# Tuning the band gap of ScInN2 (P4/mmm) by pressure

The band gap of ScInN2 (P4/mmm) is to reach 0.369 eV, within 0.009 eV, by a suitable choice of pressure. Calculations with PBE in SIESTA find it. Only the settings 0, 1.5, 3 and 4.5 GPa can be used for runs.

A first run at 0 GPa yields 0.313 eV.

Result of the first run: too low, at the end of the range. Hence the search continues on the one remaining side, with 1.5 GPa, which gives 0.372 eV.

This matches 0.369 eV within the tolerance, which ends the search.